## Band gap of Ba2ZrSnO6 (P4/mmm) as a function of biaxial strain in the (110) plane, and where it meets the target

At what biaxial strain in the (110) plane does the band gap of Ba2ZrSnO6 (P4/mmm) come to 3.119 eV, within 0.040 eV? The runs below, done with PBEsol in ABINIT, answer this. I should say that runs are possible at -2.4, -1.2, 0, +1.2 and +2.4 % and at nothing in between.

Starting at 0 %, the result was 3.234 eV.

This is above the target, but a single run doesn't show which way to move. A second run at +1.2 % gave 3.051 eV. 0 % and +1.2 % are neighbouring settings, and the target of 3.119 eV lies between their results, but neither comes within the tolerance. The closer of the two is +1.2 %, at 3.051 eV. A straight line between the two results would reach 3.119 eV at about +0.8 %.